Which of 11 crystals that contain bismuth has a density of 8.0 g/cm³, within 0.3 g/cm³? We compute the density one candidate at a time with LDA in VASP.

Listed below is the mean atomic mass of each candidate, already known:

| candidate | structure | mean atomic mass (u) |
|---|---|---|
| WBi | CsCl type | 196.41 |
| In2Bi | P6_3/mmc | 146.21 |
| Cs2AgBiBr6 | Fm-3m | 106.21 |
| BaBiO3 | cubic perovskite | 78.86 |
| LaBi | zinc blende | 173.94 |
| BiSe | rock salt | 143.98 |
| Sn3Bi | Fm-3m | 141.28 |
| BiTe | CsCl type | 168.29 |
| RhBi | NiAs type | 155.94 |
| BiBrO | P4/nmm | 101.63 |
| SrBi3 | Cu3Au type | 178.64 |

For crystals that contain bismuth, earlier results mostly pair a higher mean atomic mass with a higher density, and this guides the search.

1. The first candidate is WBi, with a density of 16.9 g/cm³.
2. Too high. Next is BiBrO, with the lower mean atomic mass of 101.63 u, giving 8.5 g/cm³.
3. Above the target, hence BaBiO3 next, whose mean atomic mass of 78.86 u is lower. Result: 8.1 g/cm³.

That matches 8.0 g/cm³ within tolerance, and this crystal is the one looked for, found after three runs.